The task is to find, among 12 crystals that contain oxygen, a crystal whose band gap is 2.6 eV to within 0.2 eV. I run revPBE+D3(BJ) calculations in Quantum ESPRESSO for one candidate after another. For the structures themselves I relied on a prior relaxation with PBE.

The mean atomic mass of each candidate is already known and is listed below.

```
candidate   structure  mean atomic mass (u)
MgSb2O6      P4_2/mnm                    40
KBe2BO3F2         R32                    17
Cd2SiSnO6          R3                    47
CaGa2Si2O8      P-3c1                    28
CdSiO3            R32                    38
Ga2O3            R-3c                    37
CsBe2BO3F2        R32                    28
Al2O3            R-3c                    20
MgIn2O4        spinel                    45
In2O3            R-3c                    56
La2SO2          P-3m1                    68
AlGa3Cu4O8      P-3m1                    39
```

Earlier results for crystals that contain oxygen show that those with a higher mean atomic mass mostly have a smaller band gap. I use this to guide my choice. I begin the search with Al2O3 and obtain a band gap of 6.0 eV. To bring the value down, I go to a crystal with a higher mean atomic mass: MgIn2O4 (45 u). It gives 2.0 eV. The linear estimate from the last two results is a mean atomic mass of about 41 u. Among the remaining crystals, MgSb2O6 with 40 u is nearest, and its result is 1.2 eV. With MgSb2O6 the value moved the wrong way, which shows that the mean atomic mass is not the only thing that matters. The search goes on. Since the value is too low, I choose a crystal with a lower mean atomic mass, namely CaGa2Si2O8 at 28 u. Its result is 4.0 eV. If I draw a straight line through the last two results, the target falls at a mean atomic mass of about 34 u. The closest remaining candidate is Ga2O3, at 37 u, and it yields 2.5 eV. That matches the target of 2.6 eV, and I stop after five runs.